**Locating the pressure at which Zn3GaInO6 (R3m) attains a required mean nearest-neighbour distance**

Using Quantum ESPRESSO 7.5 with PBE, we determined which pressure brings the mean nearest-neighbour distance of Zn3GaInO6 (R3m) to 1.961 Å, allowing a deviation of 0.003 Å. Runs are available at 0, 5, 10 and 15 GPa and at no other settings.

We began at 0 GPa, which yields 1.999 Å. The value obtained so far is too high. Since pressure usually brings the atoms closer together, the next run was made at 10 GPa, which gives 1.959 Å. This lies within the tolerance, and the search ends here. Interpolation between the calculated points suggests that exactly 1.961 Å corresponds to approximately 9.50 GPa.